Transverse strain of MoTe2 (P6_3/mmc) as a function of strain along [11-20] under uniaxial stress

Target: a transverse strain of -0.427 % for MoTe2 (P6_3/mmc), within 0.040 %. Setting varied: strain along [11-20] under uniaxial stress. Method: rev-vdW-DF2 in VASP. Values are available at -2, -1, +1 and +2 %. Other settings have no entries.

Run 1 is at -1 %. The result is 0.217 %. The value so far is too high. Since a crystal that is stretched in one direction usually shrinks across it, the next run uses +1 %. It gives -0.212 %. A linear estimate from the last two runs gives about +2.0 %. We run at the nearest setting, +2 %, and get -0.447 %. This matches the target of -0.427 % within the tolerance. The search stops after three runs.